Locating a crystal with a set density among crystals of two elements

Task: find which of 11 crystals of two elements has a density of 10.34 g/cm³, within 0.30 g/cm³. The density is calculated for one candidate at a time with r2SCAN+rVV10 in the unnamed plane-wave code. The mean atomic mass is already known for all candidates and is listed as follows.

| candidate | structure | mean atomic mass (u) |
|---|---|---|
| ZnO | wurtzite | 41 |
| Sc3O | P6_322 | 38 |
| NiSi2 | fluorite | 38 |
| TaIr3 | P6_3/mmc | 189 |
| ZrS2 | CdI2 type | 52 |
| InAg5 | P-62m | 109 |
| SnTe | rock salt | 123 |
| GaAs | rock salt | 72 |
| NbF4 | I4/mmm | 34 |
| MnGa4 | Im-3m | 67 |
| GaBi | rock salt | 139 |

Among crystals of two elements, a higher mean atomic mass has mostly gone with a higher density in earlier results, and the search uses this to choose the next candidate.

The search begins with NiSi2, for which the result is 4.91 g/cm³. The result is too low. InAg5, with a higher mean atomic mass (109 u), follows and gives 10.30 g/cm³. The search ends here with this crystal. Total: two runs.